To find which of 8 tungsten-doped crystals has a change in volume per atom of −0.9 %, within 0.1 %, we run EAM calculations in LAMMPS on one candidate at a time. Each candidate's distance to the site's neighbours is known from earlier calculations and is shown below.

```
candidate  crystal structure                                                            defect  mean distance to neighbours (Å)
Au                       fcc                                         W-doped, cell of 27 atoms                           2.8770
Pd                       fcc                                         W-doped, cell of 27 atoms                           2.7642
TiTaAl6               P4/mmm  W-doped, +1% biaxial strain in the (001) plane, cell of 32 atoms                           2.8816
ZrCu4Ag                F-43m                                         W-doped, cell of 24 atoms                           2.8658
ZrCo2            cubic Laves                                         W-doped, cell of 24 atoms                           2.5222
Re                       hcp                                         W-doped, cell of 36 atoms                           2.7686
Co                       fcc                                         W-doped, cell of 27 atoms                           2.5523
Ni                       fcc                                         W-doped, cell of 27 atoms                           2.5288
```

Earlier results show a rule for tungsten-doped crystals: if the distance to the site's neighbours is larger, the change in volume per atom is mostly smaller. The choice follows this rule.

The calculation for W-doped Ni, the first candidate, gives 1.3 %.

The result is above the target, so we move to a larger distance to the site's neighbours. The crystal W-doped ZrCu4Ag, at 2.8658 Å, gives −0.8 %.

This is the crystal we were looking for.